At which share of Mg replaced by Zn does the static permittivity of MgCN2 (R-3m) come to 11.4, within 0.4? This is found out here by a series of calculations with PBEsol, carried out in the unnamed plane-wave code. Runs are restricted to a fixed set of settings, namely 0, 33.3, 66.7 and 100 %.

First, the calculation is run at 66.7 %, giving 14.2. This value is too high. From a single run it cannot be told in which direction to go, so a second run is made at 0 %. It gives 8.5. The next setting is found with a straight line through the last two runs, which meets the target at about 34 %. At 33.3 %, the nearest setting available, a value of 11.3 is obtained. This is within the tolerance, so the search is complete.